For TiPtGe (half-Heusler), the pressure was sought at which the maximum zone-centre phonon frequency without LO shift equals 256.0 cm⁻¹, within 2.0 cm⁻¹. The answer was obtained from PET-OMAD-S calculations in UPET 0.3.1. The settings at which runs are possible are limited to 0, 3, 6 and 12 GPa.

The search was started at 0 GPa, where 244.8 cm⁻¹ was obtained. Since the first run already used an extreme setting and its value came out too low, the search could only continue in one direction. The next run was made at 6 GPa, which gave 264.5 cm⁻¹. A straight line through the last two runs reaches the target at about 3.4 GPa. The nearest available setting, 3 GPa, was run next and gave 255.1 cm⁻¹. The tolerance is met by this value, so the search was concluded.